Which of these 9 crystals of space group I-4m2 that contain phosphorus reaches a band gap of 0.619 eV? A miss of up to 0.040 eV is allowed. We compute the band gap of one candidate after another, using HSE03 in VASP 6.6.1. The geometries come from an earlier relaxation with PBE. For each candidate we already have the mean atomic mass:

| candidate | mean atomic mass (u) |
|---|---|
| InP | 73 |
| K5SrCaP3 | 42 |
| In3AsP2 | 80 |
| In5As2P3 | 82 |
| AlIn2P3 | 58 |
| In2TlP3 | 88 |
| Al2TlP3 | 59 |
| Ga2In3P5 | 64 |
| Ga2TlP3 | 73 |

Earlier results for crystals of space group I-4m2 that contain phosphorus show a pattern. Those with a higher mean atomic mass mostly have a smaller band gap. This guides our choice. First up is InP, with a result of 0.975 eV. A higher mean atomic mass should bring the value down. So we try In5As2P3, at 82 u. The result is 0.595 eV. This is the crystal we were looking for.